Finding the biaxial strain in its plane that gives GeS (single layer) a chosen electron affinity

We look for the biaxial strain in its plane at which the electron affinity of GeS (single layer) reaches 3.811 eV within 0.009 eV, and answer this with LDA calculations in PySCF. A relaxation with r2SCAN provides the crystal structures used here. Only the settings -2.4, -1.2, 0, +1.2 and +2.4 % are open to calculation.

The search begins at 0 %, where the result is 3.879 eV. The result exceeds the target, but one run alone does not indicate the direction. A second run at +1.2 % gives 3.834 eV. Continuing in the same direction, we calculate at +2.4 % and get 3.789 eV. No available setting meets the target. The neighbours +1.2 % and +2.4 % bracket 3.811 eV, yet both miss it by more than the tolerance. +2.4 % comes closest, at 3.789 eV, and linear interpolation places the target near +1.8 %.